The task is to find, among 9 crystals that contain indium, a crystal with a volume per atom of 31.714 Å³, give or take 0.700 Å³. Calculations with PW91, carried out in SIESTA 5.4.2, are made for one candidate after another.

We already have the mean atomic mass for all candidates, and it is listed below.

| candidate | structure | mean atomic mass (u) |
|---|---|---|
| InTe2 | P-3m1 | 123.34 |
| Ba3In2Cl2O5 | I4/mmm | 66.04 |
| AlIn2SbAs2 | I-4m2 | 88.04 |
| Al2InP3 | P3m1 | 43.62 |
| InFeO3 | P6_3/mmc | 43.73 |
| In2TeN | R-3m | 92.81 |
| CrIn2O6 | P-31m | 41.96 |
| InAg | P4/mmm | 111.34 |
| In2B3Sb4P | R3m | 78.01 |

For crystals that contain indium, earlier results suggest that the mean atomic mass and the volume per atom tend to rise together: a higher mean atomic mass mostly comes with a larger volume per atom. This guides the choice of candidates. Taking CrIn2O6 first, we obtain 11.680 Å³. That result is too low, so a crystal with a higher mean atomic mass comes next: InTe2, whose mean atomic mass is 123.34 u. It gives 31.531 Å³. Because this result meets the target of 31.714 Å³ within the tolerance, this crystal is the one the search was after.